This section searches 11 crystals that contain silver for one with a volume per atom of 10.3 Å³, to within 0.7 Å³. Candidates are calculated one at a time with SevenNet-l3i5+D3(BJ) in SevenNet. The following table gives the mean atomic mass of each candidate, which is known beforehand.

| candidate | mean atomic mass (u) |
|---|---|
| LaAgSO (P3m1) | 73.71 |
| GaInAg2Te4 (I-4) | 113.84 |
| Ag2Bi2TeSCl4 (Amm2) | 93.52 |
| ScAgTe2 (R3m) | 102.01 |
| YAgH4O4 (P2/m) | 26.48 |
| LiNbAgSbO6 (R3) | 42.55 |
| InAgSi2O6 (I-42m) | 37.49 |
| Ag2CO3 (P2_1/m) | 45.96 |
| Na3Ag2Cl5 (C2/m) | 46.20 |
| Ag2S (Pn-3m) | 82.60 |
| AgSbH4O4 (P2/m) | 29.77 |

Earlier results for crystals that contain silver indicate that a higher mean atomic mass mostly goes together with a larger volume per atom. The choice of candidates was based on this. The first candidate is GaInAg2Te4, and its volume per atom comes out as 31.8 Å³. As this is above the target, the next candidate is AgSbH4O4, whose mean atomic mass of 29.77 u is lower. Its calculation yields 10.5 Å³. Since this lies within the tolerance, the crystal in question is the one sought, and the search stops after two runs.